# Which of the crystals of two elements has the desired density?

The task is to find, among 11 crystals of two elements, a crystal with a density of 7.2 g/cm³, give or take 0.4 g/cm³. Calculations with PBE, carried out in VASP 6.6.1, are made for one candidate after another.

The following table gives the known mean atomic mass of each candidate.

| candidate | mean atomic mass (u) |
|---|---|
| Al2Si (Cmmm) | 27.35 |
| NbRu3 (Fm-3m) | 99.03 |
| Si2S (I4/mmm) | 29.41 |
| Ti2Sn (P4/nmm) | 71.48 |
| MoH3 (I4/mmm) | 24.74 |
| CaO (CsCl type) | 28.04 |
| Cu2H3 (Pmmm) | 26.02 |
| TaH (CsCl type) | 90.98 |
| PtRu3 (Pm-3n) | 124.57 |
| GaCo4 (F-43m) | 61.09 |
| Si2Sn3 (P-6m2) | 82.46 |

In earlier results for crystals of two elements, a higher mean atomic mass has mostly been accompanied by a higher density. We use this trend to decide which of the candidates to examine.

1. The search begins with CaO, which yields 3.7 g/cm³.
2. Being below the target, the result points toward a higher mean atomic mass, so we calculate GaCo4 (61.09 u) and find 7.0 g/cm³.

Because this result meets the target of 7.2 g/cm³ within the tolerance, this crystal is the one the search was after.